Using FLEUR MaX-R8.1 with WC, runs at several settings were made to find the pressure at which the minimum direct gap of ScGaCu2O4 (P-3m1) is 1.66 eV, within 0.02 eV. The geometries were not relaxed as part of these calculations, but had been relaxed beforehand with PBEsol. Only the settings 0, 3, 6 and 12 GPa were available for the runs.

The search begins at 0 GPa, where the result is 1.53 eV.

A value below the target was obtained in the first run, which used a setting at one end of the range. The search is therefore continued on the one remaining side, with 3 GPa. The result is 1.65 eV. This value is sufficiently close to the target, and so no further runs were needed.